### A target ionisation energy among films with (11-20) faces

There are 11 films with (11-20) faces to choose from, and the target is an ionisation energy of 4.543 eV, within 0.070 eV. Each candidate gets its own r2SCAN calculation in the unnamed plane-wave code. These values rest on structures that had already been relaxed with a different method, PBE.

For every candidate, the band gap is known from previous calculations:

```
candidate,crystal structure,film,band gap (eV)
NbSiC2(11-20),P3m1,4.8 Å,0.4
GaInN2(11-20),R3m,6.8 Å,1.0
Si2GeC(11-20),R3m,3.4 Å,0.8
Si2GeSn(11-20),P3m1,"4.1 Å, H-capped",2.8
NaLaSeO(11-20),R3m,16.0 Å,2.1
MgZn3Se2S2(11-20),P3m1,8.0 Å,2.8
Ga2InSbAs2(11-20),P3m1,8.6 Å,1.2
In2AsP(11-20),R3m,6.4 Å,0.9
Ge3Sn(11-20),R3m,"10.6 Å, H-capped",0.6
AlInO3(11-20),R3m,8.2 Å,1.9
Ge3C(11-20),P-6m2,7.3 Å,0.2
```

Earlier results for films with (11-20) faces show that those with a larger band gap mostly have a higher ionisation energy as well, which helps guide the choice.

First up is Si2GeC(11-20), with a result of 5.010 eV. Too high, then. Next is NbSiC2(11-20), whose band gap of 0.4 eV is smaller, and it yields 4.736 eV. Above the target, then. Next in line is Ge3C(11-20), chosen for its smaller band gap of 0.2 eV, and it gives 4.576 eV. This is the crystal the search was looking for, found after three runs.